This page records a search for the pressure that gives Si7C (P3m1) a mean nearest-neighbour distance of 2.159 Å, within 0.002 Å. All runs were made with PBEsol in Quantum ESPRESSO. The runs are restricted to 0, 1.5, 3 and 6 GPa.

First, 0 GPa is tried. This gives 2.177 Å. Because pressure usually brings the atoms closer together, a value that is too high indicates on which side the next setting should lie. The setting 1.5 GPa was taken and yielded 2.168 Å. The last two runs are joined by a straight line, which meets the target at about 3.0 GPa. The nearest setting, 3 GPa, gives 2.160 Å. The result lies close enough to the target, and no further runs are needed. In total, three runs were made.